The task is to find, among 11 crystals that contain tin, a crystal whose shear modulus is 26.1 GPa to within 2.0 GPa. I run SevenNet-l3i5 calculations in SevenNet for one candidate after another. The following table lists the mean nearest-neighbour distance for every candidate, as known from earlier calculations.

| candidate | mean nearest-neighbour distance (Å) |
|---|---|
| Mg2GeSnS6 (R3) | 2.4711 |
| MgAg2SnS4 (Ama2) | 2.4682 |
| Mg2GeSnO6 (R3) | 1.9766 |
| Si5Sn7 (P3m1) | 2.6277 |
| SnPbTe2 (P4/mmm) | 3.2441 |
| NiCuAgSn (Pmn2_1) | 2.6250 |
| V6NiSn (Pm-3) | 2.3571 |
| SnTeO4 (Cmmm) | 2.1250 |
| ZnCdNiSn (P3m1) | 2.5586 |
| InAg9SnSb (P4mm) | 3.0018 |
| Hf2Sn3O10 (R-3m) | 2.1875 |

Earlier results for crystals that contain tin show that those with a larger mean nearest-neighbour distance mostly have a lower shear modulus. I use this to guide my choice. For SnTeO4, the first crystal I calculate, the result is 59.9 GPa. To bring the value down, I go to a crystal with a larger mean nearest-neighbour distance: NiCuAgSn (2.6250 Å). It gives 26.4 GPa. That matches the target of 26.1 GPa, and I stop after two runs.